Choice of a crystal among crystals that contain phosphorus by density

Which of 10 crystals that contain phosphorus has a density of 10.20 g/cm³, within 0.20 g/cm³? The density is calculated with PET-MAD-S 1.6 in UPET, one candidate at a time.

Known values of the mean atomic mass for all candidates:

```
candidate	mean atomic mass (u)
Au4PF (P-43m)	139.64
AlP (P4_2/mnm)	28.98
Al2B4P5N (Cm)	22.17
TaNbP2 (Pc)	83.95
LiPN2 (I-42d)	16.48
WMoSbP3 (Cm)	82.41
Ga3In2Sb4P (R3m)	95.68
GaInSbP (Cm)	84.32
Al4As2PN (R3m)	37.84
Ga2InB3As2P4 (P1)	46.70
```

Among crystals that contain phosphorus, a higher mean atomic mass has mostly gone with a higher density in earlier results, and the search uses this as a guide.

1. For the first candidate, Al2B4P5N, the density comes out as 2.88 g/cm³.
2. Too low, so the search moves to a higher mean atomic mass. The choice is Au4PF, with 139.64 u, which gives 10.33 g/cm³.

This is the crystal that was looked for, and the search stops here.